Finding the biaxial strain in the (10-10) plane that gives K2CaC2O6 (R-3m) a wanted minimum direct gap

We want the minimum direct gap of K2CaC2O6 (R-3m) to come to 7.43 eV, within 0.01 eV, by changing the biaxial strain in the (10-10) plane. Calculations with PBE0@PBE in GPAW show when it does. The crystal structures were relaxed beforehand with another method, PBEsol. Only the settings -3, -2, -1 and 0 % are available for runs.

We start at 0 % and get 7.30 eV.
The first result, taken at an end of the range, was too low. That leaves settings on one side only, so we go on with -1 %, which yields 7.33 eV.
The result moved toward the target but did not reach it. Going further, to -2 %, gives 7.38 eV.
Draw a straight line through the last two results: it hits the target near -3.0 %. The nearest setting we can use is -3 %, and it gives 7.43 eV.
This meets the target within the tolerance, and the search ends.